The task is to find, among 11 crystals that contain titanium, a crystal whose formation energy is −0.66 eV/atom. A deviation of 0.10 eV/atom is allowed. The calculations use SevenNet-l3i5 in SevenNet, one crystal after another.

The mean atomic mass of each candidate is already known. It is listed below.

| candidate | structure | mean atomic mass (u) |
|---|---|---|
| SrTiGaIr | F-43m | 99.36 |
| TiNiMo2Ge8 | Pm | 73.29 |
| ZrHfTiGeO8 | P2 | 43.18 |
| Ti3Co3SiGe2 | P-6 | 54.86 |
| BaSrHfTiO6 | P4/nmm | 54.73 |
| Sr3Ti2SnO9 | P4/mmm | 41.42 |
| Hf2Ti3O10 | R-3m | 44.04 |
| ZrTiGe2O8 | C222 | 34.36 |
| Ti2MnIr | P4/mmm | 85.72 |
| CaTi2SnO6 | Fm-3m | 35.05 |
| SrCaZrTiO6 | F-43m | 36.28 |

Among crystals that contain titanium, a higher mean atomic mass mostly goes with a higher formation energy. This is known from earlier results, and it guides our choice.

The first candidate is ZrHfTiGeO8. Its formation energy comes out as −2.83 eV/atom. We are too low. A crystal with a higher mean atomic mass should help. Ti2MnIr has 85.72 u and gives −0.67 eV/atom. This crystal is the one we were looking for.